## Screening crystals that contain oxygen for a set entropy at 298 K

Which of 10 crystals that contain oxygen has an entropy at 298 K of 21.3 J/(K·mol of atoms), within 0.4 J/(K·mol of atoms)? We calculate the entropy at 298 K of one candidate at a time with PET-OMAD-S in UPET. We already know the mean atomic mass for all candidates. Here are the values.

```
candidate     structure  mean atomic mass (u)
MgGeO3              R-3                  29.0
AlBiO3              R3c                  56.8
LiNO3              R-3c                  13.8
NbAlO4             P2/c                  30.6
Na2O       antifluorite                  20.7
BaO           NiAs type                  76.7
InAsO4           I4_1/a                  42.3
NaLiNb2O6            R3                  31.2
TiSi3O8            Cmmm                  21.7
MgSnO3              R-3                  38.2
```

The search draws on a trend in earlier results for crystals that contain oxygen. Those with a higher mean atomic mass mostly show a higher entropy at 298 K.

For MgGeO3, the first candidate, the calculation returns 14.4 J/(K·mol of atoms). The result falls short. The next candidate, AlBiO3, has a higher mean atomic mass of 56.8 u and yields 20.5 J/(K·mol of atoms). That is too low, so we pick a crystal with a higher mean atomic mass: BaO, with 76.7 u. It gives 34.2 J/(K·mol of atoms). The search rule and the data collected over three runs agree on where to look: a mean atomic mass between 56.8 u and 76.7 u. The list of untried candidates, however, holds nothing in that interval, and the search ends there. Of all the crystals tested, AlBiO3 comes closest, with 20.5 J/(K·mol of atoms).